## Which of the crystals of space group C222_1 that contain oxygen meets the formation energy requirement

We calculate the formation energy of 10 crystals of space group C222_1 that contain oxygen one by one with PBEsol in SIESTA until one lands within 0.0900 eV/atom of -0.7115 eV/atom.

Each candidate's mean atomic mass is already known and appears below.

| candidate | mean atomic mass (u) |
|---|---|
| La3TaO7 | 65 |
| Y3TaO7 | 51 |
| Li2AlGaO4 | 22 |
| Lu3TaO7 | 74 |
| LaSb3O9 | 50 |
| LaP3O9 | 29 |
| Sc3TaO7 | 39 |
| TaAl3O7 | 34 |
| LaAs3O9 | 39 |
| LaN3O9 | 25 |

Among crystals of space group C222_1 that contain oxygen, those with a higher mean atomic mass mostly have a lower formation energy, according to earlier results. We use this to choose the next candidate.

We start with LaAs3O9, which gives -1.4786 eV/atom. The result falls short of the target. We move to a lower mean atomic mass and take LaN3O9 (25 u), which yields -0.7522 eV/atom. This crystal satisfies the target of -0.7115 eV/atom within the tolerance, and the search closes after two runs.